I wanted the biaxial strain in the (100) plane at which Ge3Sn (P-4m2) has an in-plane stress of −1.251 GPa, to within 0.200 GPa. To find it, I ran PBE in Quantum ESPRESSO 7.5. I have -2, -1, +1 and +2 % to choose from when setting up runs, and nothing in between.

I began with +1 % and got 1.067 GPa. The result so far is too high. Since more stretching needs more tensile stress, I moved to −2 %, which gives −2.342 GPa. By a straight line through the two latest results the target lies at about −1.0 %. At −1 %, the closest available, I get −1.134 GPa. This meets the target of −1.251 GPa within the tolerance, and I stopped after three runs.

All runs mentioned so far, in the order I made them:

| strain (%) | in-plane stress (GPa) |
|---|---|
| 1 | 1.067 |
| −2 | −2.342 |
| −1 | −1.134 |